# Determination of the biaxial strain in the (0001) plane that gives GaBO3 (R-3c) a specified mean nearest-neighbour distance

Calculations with MACE-MPA-0 in MACE are used to find the biaxial strain in the (0001) plane at which the mean nearest-neighbour distance of GaBO3 (R-3c) comes to 1.5245 Å, to within 0.0010 Å. Calculations are available only at 0, +1, +2 and +3 %.

At 0 %, the starting point, the calculation gives 1.5144 Å.

Because stretching a crystal usually moves its atoms apart, a value that is too low points to +2 % as the next setting. This run gives 1.5271 Å.

The target is now bracketed by the runs at 0 % and +2 %. A run at +1 %, between these two settings, gives 1.5208 Å.

The results for +1 % and +2 %, two neighbouring settings, enclose the target of 1.5245 Å, and no setting between them is available. Neither result is within the tolerance. The closer one is +2 %, with 1.5271 Å, and a straight-line estimate reaches the target at about +1.6 %.

The runs described above are listed below in the order in which they were carried out.

| strain (%) | mean nearest-neighbour distance (Å) |
|---|---|
| 0 | 1.5144 |
| 2 | 1.5271 |
| 1 | 1.5208 |